The question addressed here is at which biaxial strain in the (010) plane the strain normal to the plane of HfTi3Si3Ge (Pm) reaches -0.635 %, within 0.100 %, and it is answered by PBEsol calculations in GPAW. Calculations are available only at -1.6, -0.8, +0.8 and +1.6 %, so the answer can be given only in terms of these settings.

The search begins at -1.6 %, where the calculation yields 1.234 %.

The present value is too high. Given that a crystal that is stretched in a plane usually gets thinner across it, the appropriate step is towards +0.8 %, and the run at that setting returned -0.619 %.

Since this agrees with the target of -0.635 % within the tolerance, no further runs are needed.